The pressure that gives Sc2GeTe2Se2 (R-3m) a chosen lattice parameter c

The question here is at which pressure the lattice parameter c of Sc2GeTe2Se2 (R-3m) reaches 45.3038 Å, within 0.1000 Å. It is answered with PBE+D3(BJ) calculations in VASP 6.6.1. For this question the available runs cover 0, 1, 2, 3 and 4 GPa only.

A first calculation at 0 GPa returns 46.0962 Å.

So far the result is too high. It is known that pressure usually shortens the lattice parameters, so 2 GPa is the natural next step, and it gives 44.8308 Å.

Taking a straight line through the previous two runs, the target falls at about 1.3 GPa, and the closest setting that can be used, 1 GPa, produces 45.3496 Å.

This meets the target of 45.3038 Å within the tolerance, and the search is complete.